We have 15 crystals of space group R32 and want the one whose band gap is 2.823 eV, give or take 0.100 eV. Using PBEsol in SIESTA, we compute the band gap candidate by candidate. We start from the known mean atomic mass of each candidate:

```
candidate  mean atomic mass (u)
Ti3Nb3Bi2                 105.0
InAu5                     183.3
Lu2YScO6                   58.0
SrSc2ZrO6                  36.5
MgGeO3                     29.0
Sr3LaSi8                   52.2
Ba3SrSi8                   60.4
LaTi2BiO6                  54.0
GeO2                       34.9
CaZrAl2O6                  28.1
SrAl2PbO6                  44.5
Au5As                     176.6
SrLa2TiO6                  50.9
CO2                        14.7
LaLuIn2O6                  64.0
```

The choice is guided by earlier results for crystals of space group R32, in which those with a higher mean atomic mass mostly have a smaller band gap.

Our first calculation, for SrAl2PbO6, gives 0.000 eV. The value is too low. Going to a lower mean atomic mass, the next candidate is CO2 at 14.7 u, giving 5.596 eV. Drawing a straight line through the two latest results, we expect the target near a mean atomic mass of 29.5 u. We take MgGeO3 (29.0 u) and get 2.856 eV. This is the crystal we were looking for, found after three runs.